## Finding a crystal with a given density among crystals of two elements

Calculations with AM05 in SIESTA 5.4.2 were used to find, among 11 crystals of two elements, one whose density is 5.1 g/cm³, within 0.3 g/cm³. One candidate was calculated at a time.

The following table lists the mean atomic mass of each candidate, as already known:

| candidate | structure | mean atomic mass (u) |
|---|---|---|
| AgBi2 | R-3m | 175 |
| Mg2Ge | antifluorite | 40 |
| Au5Sn | R32 | 184 |
| SnO2 | P6_222 | 50 |
| Ag5Sn | R32 | 110 |
| MgPd3 | Cu3Au type | 86 |
| BaCl2 | Pnma | 69 |
| AlSb | NiAs type | 74 |
| LiAl | Fd-3m | 17 |
| CuPd | CsCl type | 85 |
| NaZn | CsCl type | 44 |

For crystals of two elements, a higher mean atomic mass has been found in earlier results to go mostly with a higher density. The choice was guided by this. The search was started with Ag5Sn, which gave 10.4 g/cm³. The result exceeded the target, and SnO2, whose mean atomic mass was 50 u, was chosen for its lower mean atomic mass. It gave 3.7 g/cm³. The last two results, joined by a straight line, reach the target at a mean atomic mass of about 63 u. The candidate nearest to this, BaCl2 (69 u), gave 3.9 g/cm³. To bring the result up, CuPd was taken next, as its mean atomic mass of 85 u is higher. It gave 10.9 g/cm³. From a straight line through the last two results, a mean atomic mass of about 72 u would be needed. AlSb, with 74 u, is the closest of those left and gave 5.3 g/cm³. With this value the target of 5.1 g/cm³ is reached within the tolerance, and this crystal was taken as the answer after five runs.